The question here is which of 10 films with (110) faces has an ionisation energy of 4.3 eV, to within 0.1 eV. I calculated the ionisation energy of the candidates one after another with PBEsol, using GPAW. All calculations start from structures that I relaxed previously with PBE. The following table gives the previously calculated band gap for each candidate.

```
candidate	crystal structure	film	band gap (eV)
Ba2S3(110)	I4_1md	4.3 Å	1.68
MgO(110)	rock salt	10.5 Å	2.00
TiO2(110)	rutile	13.1 Å	2.08
GeSn(110)	zinc blende	4.4 Å, H-capped	1.39
In5Sb3P2(110)	–	12 Å, P at the surface	0.31
Y2Si2O7(110)	C2/m	10.8 Å	4.20
Ga5Sb3As2(110)	–	11 Å, As at the surface	0.34
LiCuO(110)	I4/mmm	12.0 Å	1.59
BN(110)	zinc blende	6.4 Å	2.13
Na2HgO2(110)	I4/mmm	9.8 Å	1.81
```

For films with (110) faces, previous results indicate that the ionisation energy is mostly higher when the band gap is larger. This guided my selection.

I started the search with LiCuO(110), whose ionisation energy came out as 4.0 eV.

The value falls short of the target. I therefore chose a candidate with a larger band gap, namely Na2HgO2(110) (1.81 eV), and obtained 4.9 eV.

The result lies above the target, which calls for a smaller band gap. I took Ba2S3(110), at 1.68 eV, and its calculation gave 4.3 eV.

With this result inside the tolerance, I identified this crystal as the one sought.